Matching a target formation energy within crystals of four elements

Using PBE in VASP 6.6.1, the formation energy was computed candidate by candidate to find, among 10 crystals of four elements, one at -1.83 eV/atom within 0.06 eV/atom.

Earlier calculations had provided the mean nearest-neighbour distance for every candidate, as summarised in the following table.

| candidate | mean nearest-neighbour distance (Å) |
|---|---|
| GaInCu2Pd2 (P-6m2) | 2.58 |
| Sc4AlGa3N8 (Pm) | 1.99 |
| BaLiPdH3 (P6_3/mmc) | 2.04 |
| ZrTi2PbO6 (R32) | 2.05 |
| Al4InSb4As (R3m) | 2.65 |
| CaAl2InAs (P3m1) | 2.77 |
| Ti3Co3Si2Ge (P-6) | 2.42 |
| Al6GaBiAs6 (R3m) | 2.50 |
| ZnHg3Te3Se (R3m) | 2.73 |
| TiNb4C2N3 (P-6m2) | 2.22 |

The selection relied on a trend observed earlier for crystals of four elements: where the mean nearest-neighbour distance was larger, the formation energy was mostly higher as well. We began with ZrTi2PbO6, which gave -2.50 eV/atom. Since the value fell short of the target, the next candidate was chosen with a larger mean nearest-neighbour distance. The calculation for Ti3Co3Si2Ge (2.42 Å) yielded -0.73 eV/atom. Drawing a straight line through the last two results gave an estimated mean nearest-neighbour distance of about 2.19 Å. The closest remaining candidate was TiNb4C2N3, with 2.22 Å, which gave -0.80 eV/atom. The interval from 2.05 Å to 2.22 Å in mean nearest-neighbour distance was indicated by the results and the search rule as the location of the wanted crystal. No untried candidate lay within it, so the search was closed. The closest computed value was that of ZrTi2PbO6, -2.50 eV/atom.